The question is at which pressure the minimum direct gap of SnTeO4 (Cmmm) reaches 2.818 eV, within 0.010 eV. This is answered by calculations with G0W0@PBE in ABINIT. All structures were relaxed with PBEsol before these calculations were carried out. It should be kept in mind that calculations are possible at 0, 5, 10 and 15 GPa and at no other settings.

A first calculation was made at 5 GPa, giving 2.700 eV. Because the value lies below the target and the direction is unknown after one run, a run at 15 GPa followed. It gives 2.818 eV. The result is close enough to the target of 2.818 eV, and two runs were needed in total.